Our aim is to tune the share of Se replaced by S until the volume per atom of BiSbTe2Se (R3m) equals 30.6 Å³ within 0.1 Å³, with every step computed using PBE+D3(BJ) in Quantum ESPRESSO. For this question we are restricted to runs at 0, 33.3, 66.7 and 100 %.

The search opens with a run at 100 %, and the result is 29.5 Å³. The first run already used a setting at one end of the available range, and its value came out too low. Only settings on one side of it are therefore left to try, so the search moves on to 33.3 %, which gives 30.3 Å³. A linear estimate from the last two runs places the target at roughly 8 %, so the next run is at the nearest available setting, 0 %. It gives 30.6 Å³. This meets the target of 30.6 Å³ within the tolerance, and so the search is finished.